**Screening films with (11-20) faces that contain antimony by their ionisation energy**

We have 12 films with (11-20) faces that contain antimony. We want one with an ionisation energy of 4.387 eV, give or take 0.060 eV. Each candidate is calculated separately with PBE in CP2K 2026.2. Here is a table of the band gap for all candidates. The values come from earlier calculations.

| candidate | crystal structure | film | band gap (eV) |
|---|---|---|---|
| BaSb2O6(11-20) | P-31m | 10.8 Å | 2.040 |
| Zr2Rh2BiSb(11-20) | R3m | 4.5 Å | 0.308 |
| Al2GaSb3(11-20) | P3m1 | 4.4 Å | 1.330 |
| GaInSbP(11-20) | R3m | 4.3 Å | 1.555 |
| Al3Ga2Sb5(11-20) | R3m | 8.8 Å | 0.755 |
| LuY2Ni3Sb3(11-20) | P3m1 | 4.5 Å | 0.329 |
| AlGaSbP(11-20) | P3m1 | 8.2 Å | 1.174 |
| Ga5BiSb4(11-20) | R3m | 8.9 Å | 0.426 |
| In2SbP(11-20) | P3m1 | 8.9 Å | 0.977 |
| GaInSb2(11-20) | P3m1 | 6.8 Å | 0.568 |
| Al2SbAs(11-20) | R3m | 4.2 Å | 1.728 |
| Al3In2Sb5(11-20) | R3m | 6.8 Å | 0.209 |

Earlier work on films with (11-20) faces that contain antimony gives us a hint. If the band gap is larger, the ionisation energy is mostly higher as well. We follow this hint when choosing.

Let us begin with LuY2Ni3Sb3(11-20). Its ionisation energy is 3.421 eV.

The result is below what we want. We turn to In2SbP(11-20), which has a larger band gap of 0.977 eV. Its calculation gives 4.984 eV.

A linear estimate from the last two results places the target near a band gap of 0.729 eV. The closest remaining candidate is Al3Ga2Sb5(11-20), at 0.755 eV, giving 4.788 eV.

The target is lower than this. We move to a crystal with a smaller band gap. That is Ga5BiSb4(11-20), at 0.426 eV. The result is 4.399 eV.

This is the crystal we were looking for. The search stops here.